Si3N4 (P31c): matching a target volume per atom by adjusting the biaxial strain in the (0001) plane

For Si3N4 (P31c), we look for the biaxial strain in the (0001) plane at which the volume per atom comes to 10.73 Å³ within 0.02 Å³. All runs use PET-MAD-S 1.6+D3(BJ) and are done in UPET. Runs can be done at 0, +0.8, +1.6 and +2.4 %, but not at any setting in between or beyond.

At 0 %, the first result is 10.35 Å³. Physics helps here: stretching a crystal usually gives it more volume. As the current value is too low, we move to +1.6 %. The result is 10.59 Å³. Drawing a straight line through the last two points puts the target near +2.53 %, so we run at +2.4 %, the closest setting available, and get 10.72 Å³. That is close enough to the target of 10.73 Å³, so the search ends after three runs.

The table below lists every run described above, in the order in which they were made.

| strain (%) | volume per atom (Å³) |
|---|---|
| 0 | 10.35 |
| 1.6 | 10.59 |
| 2.4 | 10.72 |